For W2MoSi6 (Fmmm), we look for the strain along [001] under uniaxial stress at which the transverse strain comes to -0.092 % within 0.020 %. All runs use PBEsol and are done in VASP. Runs can be done at -1.5, -0.75, +0.75 and +1.5 %, but not at any setting in between or beyond.

The first run, at -0.75 %, gives 0.099 %. The value we have is too high, and we know that a crystal that is stretched in one direction usually shrinks across it. That points us to +1.5 %. This run gives -0.194 %.

A straight line through the last two runs reaches the target at about +0.72 %. The nearest available setting is +0.75 %, which gives -0.101 %. That meets the target of -0.092 %. The search is complete after three runs.